## Finding the biaxial strain in the (110) plane that gives GeO2 (Fd-3m) a chosen band gap

At which biaxial strain in the (110) plane does the band gap of GeO2 (Fd-3m) come to 2.51 eV? The tolerance is 0.02 eV. To answer this, I ran PBEsol calculations in GPAW 26.7.0. Results can be computed for -2, -1, 0, +1 and +2 %, but not for any other setting.

I started at 0 %. This gives 2.41 eV. This value is too low. One run does not show which way to go. So a second run is made at +2 %. It gives 2.01 eV. The last step went the wrong way. So the next run is at −1 %, on the other side. It gives 2.50 eV. The result matches 2.51 eV within the tolerance. So the search stops after three runs.